We look for a crystal among 11 crystals of space group Cm that contain carbon whose maximum zone-centre phonon frequency without LO shift is 898.05 cm⁻¹, to within 7.00 cm⁻¹. Each candidate is calculated separately with PET-MAD-S 1.6, using UPET.

The following table gives, for each candidate, the mean nearest-neighbour distance as found in earlier calculations.

| candidate | mean nearest-neighbour distance (Å) |
|---|---|
| GeSn4C | 2.30 |
| TiRuCN | 2.02 |
| Si9GeC4 | 1.95 |
| TaSi3Ge3C | 2.12 |
| Hf3NbC2N2 | 2.25 |
| TaNbCN | 2.23 |
| TiTaCN | 2.15 |
| Zr3Hf3CN5 | 2.27 |
| HfTi5CN5 | 2.11 |
| Si7C5 | 1.87 |
| Si5GeC2 | 1.93 |

Previous results for crystals of space group Cm that contain carbon suggest a rule we can use here: a larger mean nearest-neighbour distance mostly comes with a lower maximum zone-centre phonon frequency without LO shift. We pick candidates accordingly. The first candidate is Hf3NbC2N2. Its maximum zone-centre phonon frequency without LO shift comes out as 645.39 cm⁻¹. Since we are below the target, we move to a smaller mean nearest-neighbour distance. Si7C5, at 1.87 Å, gives 895.98 cm⁻¹. Hence this crystal is the one we set out to find, and the search ends.